This section concerns the pressure needed for the maximum zone-centre phonon frequency without LO shift of LiMg (CsCl type) to reach 345 cm⁻¹, within a tolerance of 4 cm⁻¹. I ran r2SCAN calculations in GPAW at successive settings. Calculations can be carried out only at the following settings: 0, 1.5, 3 and 6 GPa.

I began at 3 GPa and obtained 369 cm⁻¹. The result is too high, but one point cannot show the direction of change, so I added a run at 0 GPa. This gave 334 cm⁻¹. The last two runs, joined by a straight line, point to about 0.9 GPa. At 1.5 GPa, the closest available setting, I obtained 353 cm⁻¹. Neither 0 GPa nor 1.5 GPa brought the result within the tolerance, although these adjacent settings bracket the target of 345 cm⁻¹. The best of the two is 1.5 GPa, at 353 cm⁻¹. By linear interpolation, the target would be met at approximately 0.9 GPa.